**Tuning the lattice parameter a of Sc2AlP3 (P-6m2) by pressure**

The question is at which pressure the lattice parameter a of Sc2AlP3 (P-6m2) equals 3.6445 Å, to within 0.0050 Å. It is answered by PBEsol calculations carried out in GPAW 26.7.0. Runs are available only at the following settings: 0, 2.5, 5 and 10 GPa.

The initial calculation at 5 GPa yields 3.5892 Å. As pressure usually shortens the lattice parameters, a value that is too low indicates on which side to continue. The next run uses 2.5 GPa and yields 3.6171 Å. Assuming a linear dependence between the last two runs gives 0.0 GPa. The closest setting available, 0 GPa, yields 3.6477 Å. This meets the target within the tolerance, which concludes the search.